I ask which of 12 crystals that contain germanium has a maximum instantaneous d-shell moment of 1.48 μB, within 0.06 μB, and calculate the maximum instantaneous d-shell moment for one candidate at a time with PBEsol+DMFT in w2dynamics. Before these calculations I relaxed the crystal structures with a different method, r2SCAN. DMFT describes the paramagnet at 600 K.

The maximum lasting d-shell moment of each candidate is known from earlier calculations and is listed below.

| candidate | structure | max. lasting moment of a d shell (μB) |
|---|---|---|
| GaRu3Ge2 | P6/mmm | 0.277 |
| V2GeC | C2/m | 0.218 |
| Co2ReGe | Heusler | 0.469 |
| AlCoGe | P4_2/mmc | 0.106 |
| MnCoRhGe | F-43m | 3.683 |
| TiTaSi3Ge | C2 | 0.064 |
| Mn2SiGe | P2_1 | 1.165 |
| Sc2Ga4FeGe2 | I4/mmm | 0.242 |
| FeCo2Ge | Heusler | 2.572 |
| Zr3Ti3SiGe2 | P-62m | 0.139 |
| Zr6NiGe2 | P-62m | 0.047 |
| V3GeS8 | Immm | 1.091 |

The choice is guided by a trend seen earlier for crystals that contain germanium. Where the maximum lasting d-shell moment is larger, the maximum instantaneous d-shell moment is mostly larger as well.

A first calculation, for Mn2SiGe, gives a maximum instantaneous d-shell moment of 2.23 μB. Too high. I therefore pick Zr6NiGe2, whose maximum lasting d-shell moment is smaller at 0.047 μB, and obtain 1.07 μB. On a straight line through the last two results the target lies at a maximum lasting d-shell moment of about 0.442 μB, so I go to Co2ReGe, which comes nearest among the rest at 0.469 μB. It yields 1.46 μB. This is the crystal I was looking for.